Of 14 crystals that contain antimony, we looked for one with a Fermi velocity of 3.87 ×10⁵ m/s to within 0.20 ×10⁵ m/s, calculating the Fermi velocity with PBEsol in VASP for one candidate at a time. From earlier calculations, the candidates had the following values of mean nearest-neighbour distance:

| candidate | mean nearest-neighbour distance (Å) |
|---|---|
| TlNiSb2 (P-4m2) | 2.5552 |
| ZnAgSb (half-Heusler) | 2.7487 |
| CuAgPdSb (F-43m) | 2.7697 |
| YGaSbP (Pmm2) | 2.5341 |
| InAu2Sb (P4/mmm) | 3.0048 |
| MgSiSb2 (R3m) | 2.6113 |
| MgZnAgSb (F-43m) | 2.9551 |
| Pd2BiSb (P-6m2) | 2.7675 |
| CdSnSbP (R3m) | 2.6223 |
| AuSb3 (I4/mmm) | 3.0926 |
| GaSb (P6/mmm) | 2.8609 |
| ZnNiSb (half-Heusler) | 2.5357 |
| LuPd2Sb (Heusler) | 2.8785 |
| NiSnSb2 (R3m) | 2.5408 |

Earlier results for crystals that contain antimony showed that those with a larger mean nearest-neighbour distance mostly had a higher Fermi velocity, and this guided the choice. For the first candidate, Pd2BiSb, the Fermi velocity came out as 7.81 ×10⁵ m/s. Since the result was too high, we chose ZnNiSb, with a smaller mean nearest-neighbour distance of 2.5357 Å. It gave 8.61 ×10⁵ m/s. Contrary to the rule of thumb, ZnNiSb took the result further from the target. The mean nearest-neighbour distance alone did not decide the outcome, and we continued. To bring the value down, we picked YGaSbP, with a smaller mean nearest-neighbour distance of 2.5341 Å, and obtained 3.94 ×10⁵ m/s. That matched the target of 3.87 ×10⁵ m/s, so the search stopped after three runs.